The aim here is to find the pressure for which BaClF (P4/nmm) has a lattice parameter a of 4.210 Å, within 0.007 Å, using PBEsol calculations in Quantum ESPRESSO 7.5. Runs are limited to 0, 1.5, 3 and 6 GPa, and no intermediate settings are available.

At 0 GPa, the starting point, the result is 4.359 Å.

Physically, pressure usually shortens the lattice parameters. As the value so far is too high, the next run was made with 1.5 GPa, which yields 4.315 Å.

Drawing a straight line through the two most recent points gives about 5.1 GPa for the target. The closest setting we can use is 6 GPa, and it yields 4.214 Å.

The deviation from the target is now within the tolerance. In all, three runs were made.